This search looks for the pressure giving Si2GeSn3N8 (Cm) a minimum direct gap of 2.13 eV, with a tolerance of 0.01 eV. Each run is an MVS calculation in VASP 6.6.1. The geometries used here come from an earlier relaxation with r2SCAN. Runs can only be done at 0, 2.5, 5 and 10 GPa. Nothing in between is available.

The first run, at 0 GPa, gives 2.01 eV. As the opening run used the end-most setting and the result was too low, the search can only go one way from here. 5 GPa gave 2.13 eV. Inside the tolerance, so no further runs are needed. Two runs in all.